We look for the biaxial strain in its plane at which WS2 (single layer) has a band gap of 1.640 eV. A deviation of up to 0.020 eV is accepted. The calculations use PBE in GPAW. The only settings that can be computed are -0.8, 0, +0.8 and +1.6 %.

We begin with a run at 0 %. This gives 1.814 eV.

This is too high. With one run, the right direction is unknown. The second run uses −0.8 %. Its result is 1.926 eV.

Drawing a straight line through the last two results gives about +1.24 % for the target. The nearest setting available is +1.6 %. It yields 1.451 eV.

A straight line through the two latest runs suggests about +0.65 %. The run is made at +0.8 %, the closest available setting. It gives 1.649 eV.

That meets the target of 1.640 eV. No further runs are needed.